This search concerns Pb2SeS (R-3m) and its maximum zone-centre phonon frequency without LO shift. The target is 196 cm⁻¹, with a tolerance of 1 cm⁻¹. The setting to vary is the pressure, and the runs use PBEsol in VASP. The available settings are limited to 0, 0.5, 1 and 2 GPa.

The first run is at 1 GPa. It gives 193 cm⁻¹. This value is too low. One run does not show which way to go. A second run is therefore made at 0 GPa. It gives 189 cm⁻¹. By a linear estimate, the target lies at about 1.75 GPa. We take the nearest available setting, 2 GPa. The result is 197 cm⁻¹. That meets the target of 196 cm⁻¹. No further runs are needed.